**Screening crystals of space group Pm that contain nitrogen by band gap**

Target: a band gap of 3.200 eV, within 0.100 eV. Candidates: 15 crystals of space group Pm that contain nitrogen. Method: LDA in SIESTA 5.4.2, one calculation per candidate. For the record, PBE was used to relax the crystal structures before these values were calculated.

The mean atomic mass of each candidate is already known and is listed below.

| candidate | mean atomic mass (u) |
|---|---|
| Al3InAs2N2 | 46.7 |
| ScAl2GaN4 | 28.1 |
| B3As3N8 | 26.4 |
| Si3Ge3N8 | 29.6 |
| Ta2WCN2 | 97.6 |
| AlGaB2N4 | 21.8 |
| Nb4CN3 | 53.2 |
| AlIn2AsN4 | 48.4 |
| ScAlIn2N4 | 44.7 |
| V3In3N8 | 43.5 |
| AlIn2BN4 | 40.4 |
| AlGaPN | 35.4 |
| V3B3N8 | 21.2 |
| Al3InAsPN2 | 41.2 |
| AlInB2N4 | 27.4 |

The choice is guided by a trend seen earlier for crystals of space group Pm that contain nitrogen: those with a higher mean atomic mass tend to have a smaller band gap.

We start with AlGaB2N4. Its band gap comes out at 3.843 eV. Above target. Next is Si3Ge3N8, chosen for its higher mean atomic mass (29.6 u), and it gives 3.236 eV. This is the crystal we were looking for, found after two runs.